Strain along [100] under uniaxial stress needed to reach a target uniaxial stress for Al2Ga2AsN3 (Pm)

At which strain along [100] under uniaxial stress does the uniaxial stress of Al2Ga2AsN3 (Pm) reach -2.2 GPa, within 0.4 GPa? Calculations with PET-OMAD-S in UPET 0.3.1 answer this. Sampling is restricted to -2, -1, +1 and +2 %, with nothing in between.

At +1 %, the first run gives 2.2 GPa. Next is -2 %, chosen because more stretching needs more tensile stress and the value so far is too high. It gives -4.1 GPa. Following a straight line through the last two runs leads to about -1.1 %. At -1 %, nearest to that, the result is -2.0 GPa. The target of -2.2 GPa is met within the tolerance, and the search is complete after three runs.

All runs described above are listed below in the order in which they were made.

| strain (%) | uniaxial stress (GPa) |
|---|---|
| 1 | 2.2 |
| -2 | -4.1 |
| -1 | -2.0 |